### A target band gap among crystals of space group R3m that contain arsenic

Here are 9 crystals of space group R3m that contain arsenic. We want one whose band gap comes to 0.733 eV, within 0.030 eV. Candidates are calculated one after another with PBE in PySCF. These calculations start from structures relaxed with PBEsol. For every candidate, the mean atomic mass is already known:

```
candidate	mean atomic mass (u)
AlInAs2	73
GaAlAs2	62
Al2SbAs	63
CdGeAsP	73
CdSnAsP	84
In5As4P	90
AlIn4AsP4	69
SiPbAs2	96
B2SbAs	55
```

Past calculations on crystals of space group R3m that contain arsenic point to a trend. A higher mean atomic mass mostly comes with a smaller band gap. This guides the choice of candidates. We start with CdSnAsP. The calculation gives 0.000 eV. That is too low, so the next candidate should have a lower mean atomic mass. The choice is B2SbAs, whose mean atomic mass is 55 u. It gives 0.714 eV. This crystal is the one the search was looking for.